### Selecting from crystals of space group C222 by minimum optical phonon frequency

Which of 12 crystals of space group C222 reaches a minimum optical phonon frequency of 150 cm⁻¹, within 3 cm⁻¹? We answer this with PET-OMat-S in UPET, calculating one candidate at a time. The table below shows the bulk modulus of each candidate, as found in earlier calculations.

```
candidate     bulk modulus (GPa)
HfNb2O6                     64.7
Ta3Si4As2                  162.5
CuPdSn8                     46.6
HfTa2Si6                   166.7
Ga8AuSb                     51.5
TaMo2Si6                   194.3
Al8Cu3Pt                   102.1
ZnCd3PbTe4Se                34.0
Cr3Si4As2                  166.2
ZnFeSn8                     49.8
Ga6AsP5                     72.6
ZrHf2TaSi8                 139.8
```

For crystals of space group C222, earlier results link a higher bulk modulus to a higher minimum optical phonon frequency in most cases, and the choice of the next candidate follows this trend.

1. For Ta3Si4As2, the first candidate, the calculation yields 98 cm⁻¹.
2. The result falls short of the target. We pick HfTa2Si6, with a higher bulk modulus of 166.7 GPa, and obtain 93 cm⁻¹.
3. Contrary to the rule of thumb, HfTa2Si6 moves the result away from the target, so the bulk modulus does not tell the whole story. To raise the value, the next candidate is TaMo2Si6, with a higher bulk modulus of 194.3 GPa. It gives 151 cm⁻¹.

This is the crystal the search looks for, so the search stops.